## Among films with (11-20) faces: a crystal with a specified electron affinity

Target: an electron affinity of 4.75 eV, within 0.06 eV, among 13 films with (11-20) faces. Each candidate is calculated in turn using rSCAN in VASP 6.6.1. Before the calculations, the structures were relaxed using PBE. Earlier calculations give the following band gap for each candidate.

| candidate | crystal structure | film | band gap (eV) |
|---|---|---|---|
| ZnBeO2(11-20) | P3m1 | 8.9 Å | 2.87 |
| SrMg2N2(11-20) | P-3m1 | 5.5 Å | 0.39 |
| HgCdTe2(11-20) | R3m | 9.4 Å | 1.17 |
| GaAl3N4(11-20) | P3m1 | 7.9 Å | 2.74 |
| MgZnO2(11-20) | R-3m | 9.1 Å | 1.54 |
| BeSe(11-20) | wurtzite | 7.3 Å | 3.69 |
| SiPbC2(11-20) | P3m1 | 6.8 Å | 0.17 |
| AlGaPN(11-20) | P3m1 | 7.1 Å | 1.35 |
| AlP(11-20) | wurtzite | 3.9 Å | 2.53 |
| BaPbSeS(11-20) | R3m | 9.0 Å | 2.20 |
| Mg2GeSe3(11-20) | P-3m1 | 7.9 Å | 1.49 |
| Mg5Se2S3(11-20) | R3m | 8.2 Å | 3.53 |
| Ge2SnTe2Se(11-20) | P3m1 | 4.2 Å | 0.97 |

For films with (11-20) faces, earlier data link a larger band gap to a smaller electron affinity in most cases, and this steers the selection.

First comes BaPbSeS(11-20). Its electron affinity is 2.12 eV. The result falls short, so a smaller band gap is tried: SiPbC2(11-20), at 0.17 eV, gives 4.75 eV. The result is close enough to the target, and the search among crystals stops here.